## Searching crystals that contain potassium for a target formation energy

We are looking for a crystal among 12 crystals that contain potassium whose formation energy is −2.9150 eV/atom, give or take 0.0900 eV/atom. Each candidate is calculated separately with PBEsol in GPAW. The table below lists the volume per atom of each candidate, taken from earlier calculations.

| candidate | volume per atom (Å³) |
|---|---|
| KPbIBrCl (Pmmm) | 41.0 |
| KMnAuS2 (I-4m2) | 21.7 |
| K4AgAuSb2 (C2/m) | 32.7 |
| KBa2Ta3O9 (P-3m1) | 13.3 |
| K2AgBr3 (P-3m1) | 29.9 |
| KLaSn2O6 (P4/mmm) | 13.3 |
| KMnCu3S4 (P-43m) | 20.4 |
| KCdAs (P4/nmm) | 26.7 |
| K2Cu2Br3Cl3 (Cm) | 24.8 |
| Rb2KAsCl3F3 (Fmm2) | 24.8 |
| K2Hg7 (P-3m1) | 27.5 |
| Rb2KTa3B2O12 (Amm2) | 13.3 |

We can use a trend from earlier results here. For crystals that contain potassium, those with a larger volume per atom mostly also have a higher formation energy.

Our first candidate, KMnAuS2, gives a formation energy of −0.5175 eV/atom. To bring the result down, we choose KBa2Ta3O9, whose volume per atom of 13.3 Å³ is smaller. Its result is −2.9081 eV/atom. This is the crystal we were looking for, so the search stops here.